In this part I wanted to find out which of 11 aluminium vacancies has a defect formation energy of 3.95 eV, within 0.40 eV. I calculated the defect formation energy for one candidate at a time with PBE in Quantum ESPRESSO 7.5. I started from earlier calculations of the outward shift of the neighbours, which I collected for all candidates in this table:

| candidate | crystal structure | defect | mean outward shift of neighbours (Å) |
|---|---|---|---|
| AlGa2As2P | I-4m2 | Al vacancy, +2% biaxial strain in the (001) plane, cell of 29 atoms | -0.21 |
| Y2ScAlN4 | P2/m | Al vacancy, cell of 31 atoms | 0.19 |
| YScAlN3 | P3m1 | Al vacancy, cell of 23 atoms | 0.14 |
| NaAlO2 | R-3m | Al vacancy, +1.2% biaxial strain in the (0001) plane, cell of 27 atoms | 0.19 |
| Ti2NbAl5 | Pmm2 | Al vacancy (site 3 of 5), −3% biaxial strain in the (100) plane, cell of 31 atoms | -0.03 |
| BaAlCdSi2 | P3m1 | Al vacancy, cell of 29 atoms | -0.79 |
| Ga3AlN4 | P-43m | Al vacancy, cell of 31 atoms | 0.25 |
| Al3Ga2InN6 | P3m1 | Al vacancy (site 2 of 3), cell of 35 atoms | 0.36 |
| Al3Ni2 | P-3m1 | Al vacancy (11-fold site), cell of 29 atoms | -0.04 |
| Ti4AlGeC2 | P-6m2 | Al vacancy, −1.2% biaxial strain in the (0001) plane, cell of 31 atoms | 0.00 |
| La3Al2GaO9 | P-3m1 | Al vacancy, cell of 44 atoms | 0.13 |

Earlier results for aluminium vacancies show that those with a larger outward shift of the neighbours mostly have a higher defect formation energy. I used this to guide my choice. For the Al vacancy in La3Al2GaO9, the first candidate, I got a defect formation energy of 11.52 eV. This was too high, so I chose a crystal with a smaller outward shift of the neighbours next: the Al vacancy in AlGa2As2P, whose outward shift of the neighbours is -0.21 Å. It gave 3.92 eV. So this is the crystal I was searching for, and I stopped at this point.